This search goes through 11 films with (010) faces to find an electron affinity of 4.422 eV within 0.040 eV. The calculations use PBEsol+D3(BJ) in GPAW, one candidate at a time. All crystal structures had previously been relaxed using r2SCAN. For each candidate, the band gap has been calculated before. These values are summarised in the table that follows.

```json
[
  {"candidate": "Ge2SnN4(010)", "crystal structure": "P2_1/m", "film": "8.0 Å", "band gap (eV)": 0.252},
  {"candidate": "ZnCdSeS(010)", "crystal structure": "Pmc2_1", "film": "21.1 Å", "band gap (eV)": 1.161},
  {"candidate": "CsBaI3(010)", "crystal structure": "Pnma", "film": "10.5 Å", "band gap (eV)": 3.575},
  {"candidate": "Cd3Te2Se(010)", "crystal structure": "Imm2", "film": "20.2 Å", "band gap (eV)": 0.861},
  {"candidate": "Al3GaIn2As3P3(010)", "crystal structure": "Cm", "film": "6.1 Å", "band gap (eV)": 0.533},
  {"candidate": "AlIn2P3(010)", "crystal structure": "Cc", "film": "10.5 Å", "band gap (eV)": 1.438},
  {"candidate": "Ag4TeSe(010)", "crystal structure": "Pc", "film": "8.7 Å", "band gap (eV)": 0.575},
  {"candidate": "Ga6As5P(010)", "crystal structure": "Cm", "film": "11.9 Å", "band gap (eV)": 0.893},
  {"candidate": "Mg2Zn4Te3S3(010)", "crystal structure": "Cm", "film": "12.4 Å", "band gap (eV)": 1.718},
  {"candidate": "AlGa2As2P(010)", "crystal structure": "Cm", "film": "7.9 Å", "band gap (eV)": 1.108},
  {"candidate": "LiInSe2(010)", "crystal structure": "Pna2_1", "film": "12.6 Å", "band gap (eV)": 1.821}
]
```

Earlier results for films with (010) faces show that those with a larger band gap mostly have a smaller electron affinity. This guides the choice among the candidates.

For CsBaI3(010), the first candidate, the electron affinity is 2.242 eV. The value lies below the target. The next choice is ZnCdSeS(010), with a smaller band gap of 1.161 eV. It gives 4.477 eV. Too high a result calls for a larger band gap. The candidate Mg2Zn4Te3S3(010), at 1.718 eV, gives 3.793 eV. Too low a result calls for a smaller band gap. The candidate AlIn2P3(010), at 1.438 eV, gives 3.905 eV. By the search rule and the results so far, the wanted crystal should have a band gap from 1.161 eV to 1.438 eV. Among the untried candidates, none has a band gap in this range. The search therefore ends here. The closest result is 4.477 eV, obtained for ZnCdSeS(010).